Finding the biaxial strain in the (10-10) plane at which LaYAl2O6 (R32) reaches a given volume per atom

The target is a volume per atom of 10.03 Å³ for LaYAl2O6 (R32), within 0.02 Å³, and the setting to find is the biaxial strain in the (10-10) plane. The runs used PBEsol in VASP. Runs are possible only at -3, -2, -1 and 0 %.

At 0 %, the first run gives 10.46 Å³. The value so far is too high. Since stretching a crystal usually gives it more volume, the next run was −1 %, which gave 10.31 Å³. The last two runs give a linear estimate of about −2.9 %. The next run is at −3 %, the nearest setting, and gives 10.03 Å³. This meets the target of 10.03 Å³ within the tolerance, and the search stops after three runs.

All runs described above are listed below in the order they were made.

```
strain (%)  volume per atom (Å³)
0                          10.46
−1                         10.31
−3                         10.03
```